## A search over the pressure for the density of Mg2ZnC3N6 (C2/m)

At which pressure does the density of Mg2ZnC3N6 (C2/m) come to 3.258 g/cm³, within 0.020 g/cm³? This is determined here with r2SCAN calculations carried out in the unnamed code. For this question, the available settings are 0, 4, 8 and 16 GPa. Runs at any setting in between cannot be made.

Starting at 0 GPa, the calculation returns 3.008 g/cm³. So far the value is too low. Since pressure raises the density, the next setting should lie on the side that corrects this, and 4 GPa was chosen. It gave 3.119 g/cm³. Drawing a straight line through the last two runs places the target near 9.0 GPa. The closest setting that can be used is 8 GPa, and there the result is 3.256 g/cm³. This result lies close enough to the target, so no further runs are needed.